This section searches for the pressure at which Ba4NbInO8 (C2/m) has a lattice parameter c of 8.24 Å, within 0.03 Å. The runs use MACE-MPA-0 in MACE. At present, the runs are limited to 0, 3, 6 and 12 GPa.

The search opens with a run at 0 GPa, which gives 8.50 Å. The value so far is too high. Since pressure usually shortens the lattice parameters, the next run uses 3 GPa, which gives 8.40 Å. By a linear estimate from the last two runs, the target lies at about 7.8 GPa. Running at 6 GPa, the nearest available setting, gives 8.32 Å. That step moved in the right direction without reaching the target. A run at 12 GPa, further on, gives 8.19 Å. The search ends without a match. Results for the neighbouring settings 6 GPa and 12 GPa enclose the target of 8.24 Å, yet both fall outside the tolerance. Of the two, 12 GPa comes closest, at 8.19 Å. Linear interpolation places the target at about 9.7 GPa.